# Dependence of the band gap of WMo3S8 (P-6m2) on biaxial strain in the (0001) plane

The question is which biaxial strain in the (0001) plane gives WMo3S8 (P-6m2) a band gap of 0.86 eV, allowing 0.01 eV. It is settled by TPSS calculations in Quantum ESPRESSO 7.5. Relaxed structures served as input, obtained beforehand with rVV10. Runs exist for -2.4, -1.6, -0.8 and 0 % only.

The first run, at −0.8 %, gives 0.92 eV. Too high, and with only one point the trend is unknown. A run at −2.4 % gives 0.99 eV. On a straight line through the previous two results the target falls at about +0.57 %. Running at 0 %, the nearest setting, gives 0.86 eV. That result meets the target of 0.86 eV within the tolerance, so no further runs are needed.